For In4Te2SeS (Fmm2) I looked for the pressure that gives a mean nearest-neighbour distance of 2.818 Å, accepting a deviation of up to 0.003 Å. The calculations were done with PBEsol in SIESTA. The settings open to me are 0, 1, 2 and 4 GPa. Nothing in between can be run.

Starting point: 0 GPa, with a result of 2.849 Å. The value so far is too high. Since pressure usually brings the atoms closer together, I moved to 2 GPa, which gave 2.817 Å. That is within tolerance, so I stopped there. Exactly 2.818 Å would need about 1.94 GPa, interpolated between the runs.